Adjusting the biaxial strain in the (0001) plane to reach a wanted density in Ca3SnI8 (P3m1)

The task is to find the biaxial strain in the (0001) plane that brings the density of Ca3SnI8 (P3m1) to 4.25 g/cm³, within 0.01 g/cm³. Each run is a calculation with rev-vdW-DF2 in VASP. The allowed settings are -1, -0.5, 0, +0.5 and +1 %, and no others.

Step 1: run at 0 %. The value is 4.31 g/cm³.
We have a value that is too high. It is known that stretching a crystal usually lowers its density. That points the search toward +1 %. With +1 % we obtain 4.26 g/cm³.
That is close enough to 4.25 g/cm³. No further run is needed.